I sought, among 10 crystals of space group Cmmm, a crystal with a formation energy of -0.6186 eV/atom within 0.0600 eV/atom. The formation energy was computed with PBEsol in Quantum ESPRESSO, one candidate at a time.

For each candidate the mean atomic mass is already known. It is listed in the following table.

\begin{tabular}{lr}
\hline
candidate & mean atomic mass (u) \\
\hline
TlBiI4 & 153.49 \\
Al8Ni5Cu2Rh & 46.21 \\
RuGeO4 & 39.62 \\
TiCrO4 & 27.31 \\
Mn3Zn4Cu & 61.23 \\
Mn3Zn4Au & 77.91 \\
Mn3Zn4Ag & 66.78 \\
SnPb7Se4S4 & 125.83 \\
MnIr5 & 169.34 \\
Sc2AlInN4 & 35.97 \\
\hline
\end{tabular}

Among crystals of space group Cmmm, a higher mean atomic mass has mostly gone together with a higher formation energy in earlier results, and I let this guide my choice.

The search starts with Mn3Zn4Au. Its formation energy is 0.0159 eV/atom.

The result is above the target. Moving to a lower mean atomic mass, I took RuGeO4, at 39.62 u, which gives -1.3393 eV/atom.

On a linear estimate, the target corresponds to a mean atomic mass of about 59.98 u. Among the candidates not yet tried, Mn3Zn4Cu is closest with 61.23 u. Its result is 0.0552 eV/atom.

The straight line through the previous two points meets the target at a mean atomic mass near 50.79 u. I chose Al8Ni5Cu2Rh, at 46.21 u, as the nearest remaining candidate and found -0.5976 eV/atom.

This is the crystal I was looking for, so the search ends here, after four runs.